Calculations with PBEsol in VASP 6.6.1, one candidate at a time, are to find which of 12 crystals that contain selenium has a longitudinal speed of sound of 2.900 km/s within 0.090 km/s. The volume per atom of each candidate, known from earlier calculations, is listed below.

| candidate | structure | volume per atom (Å³) |
|---|---|---|
| Mg3ZnSe4 | R-3m | 19.757 |
| AlInCdSe4 | I-4 | 26.494 |
| LaSe | rock salt | 27.258 |
| Sn2SeO3 | R-3m | 17.022 |
| KAu3Se2 | P-3m1 | 26.980 |
| Zn4Te3Se | Amm2 | 26.529 |
| Hg5TeSeS3 | R3m | 27.919 |
| NiAsSe | P2_13 | 16.096 |
| ZnSe | R3m | 22.412 |
| Mn3BeSe4 | P-43m | 22.587 |
| Hg4TeSe3 | P-43m | 30.379 |
| AlGa3Se6 | R3 | 21.069 |

Since earlier results for crystals that contain selenium mostly pair a larger volume per atom with a lower longitudinal speed of sound, the search is steered accordingly.

The calculation for Mn3BeSe4, taken first, yields 4.296 km/s.

Too high. Moving to a larger volume per atom, the next candidate is Hg5TeSeS3 (27.919 Å³), which gives 3.033 km/s.

Since the result lies above the target, the next candidate should have a larger volume per atom. The choice is Hg4TeSe3 (30.379 Å³), giving 2.894 km/s.

With this value inside the tolerance, the search is complete after three runs.